At what biaxial strain in the (0001) plane is the mean nearest-neighbour distance of Al2Ga2Ni7 (P-6m2) equal to 2.356 Å, within 0.001 Å? We answer with PET-OMat-S runs in UPET. The available settings are limited to -3, -2, -1 and 0 %.

At 0 %, the first run gives 2.371 Å.

The value is too high. We know that stretching a crystal usually moves its atoms apart, so -1 % is the setting to try, and it yields 2.364 Å.

A straight line through the last two runs reaches the target at about -2.1 %. The nearest available setting is -2 %, which gives 2.359 Å.

A linear estimate gives about -2.6 %. The nearest setting that can be run is -3 %. It gives 2.356 Å.

The result meets the target 2.356 Å within the tolerance, so no further run is needed.